Calculations with PBE in CP2K are used to track down the strain along [111] under uniaxial stress at which the transverse strain of WO3 (ReO3 type) comes to -0.9 %, allowing a margin of 0.1 %. Because runs can only be performed at -2.4, -1.2, +1.2 and +2.4 %, the question comes down to choosing among these settings.

Starting at -1.2 %, the calculation returns 0.4 %. So far the result is too high. Physics offers a guide here: a crystal that is stretched in one direction usually shrinks across it. Following that hint, the next run uses +1.2 % and yields -0.4 %.

A linear estimate from the last two runs points to roughly +2.7 %, so the next run uses the nearest available setting, +2.4 %, and yields -0.9 %. The result sits close enough to the target to count as a hit, and the search finishes after three runs.